Locating a target band gap among crystals that contain carbon

One candidate at a time, the band gap of 9 crystals that contain carbon is calculated with r2SCAN+D3(BJ) in the unnamed code until one lies within 0.1 eV of 1.3 eV. The table below lists the mean nearest-neighbour distance for each candidate, taken from earlier calculations.

```
candidate            mean nearest-neighbour distance (Å)
H2C9S2N2Cl2 (P-1)                                  1.370
H6SeC8 (P2_1)                                      1.210
SeC (Pnma)                                         1.667
CS2 (Pnma)                                         1.552
TaNbC2 (R-3m)                                      2.222
CuH12C4N20F2 (P4nc)                                1.206
VBiC2 (P6_3mc)                                     2.015
H2SeC4N (P2_1/c)                                   1.282
CO2 (Pbcn)                                         1.160
```

In earlier results for crystals that contain carbon, the band gap is mostly smaller where the mean nearest-neighbour distance is larger. This is used to choose the next candidate.

A first calculation, for H6SeC8, yields a band gap of 2.6 eV.

The value lies above the target, so the search turns to a larger mean nearest-neighbour distance and takes H2C9S2N2Cl2, at 1.370 Å. This gives 1.3 eV.

This crystal is the one the search was looking for, found after two runs.